# Finding the biaxial strain in the (001) plane that gives CuAuPd4Sn2 (Pmmm) its target density

We want the biaxial strain in the (001) plane at which the density of CuAuPd4Sn2 (Pmmm) comes to 12.40 g/cm³, give or take 0.03 g/cm³, and we are finding it with PBEsol in VASP 6.6.1. For now, the set of settings we can run is limited to -4.5, -3, -1.5 and 0 %.

The first run, at 0 %, gives 12.10 g/cm³.
So far the result is too low. Since stretching a crystal usually lowers its density, we moved to -1.5 % next, and that gave 12.22 g/cm³.
That step went the right way but not far enough, so we moved on to -3 %. It gives 12.35 g/cm³.
The last step helped but did not reach the target, so we continued to -4.5 %. The result is 12.49 g/cm³.
Settings -4.5 % and -3 % are neighbours, and the target of 12.40 g/cm³ lies between their results, but neither result is within the tolerance. The closest is -3 %, with 12.35 g/cm³. A straight line between the two results reaches 12.40 g/cm³ at about -3.5 %.

The runs above are summed up in the table that follows, in the order we ran them.

```
strain (%)  density (g/cm³)
0                     12.10
-1.5                  12.22
-3                    12.35
-4.5                  12.49
```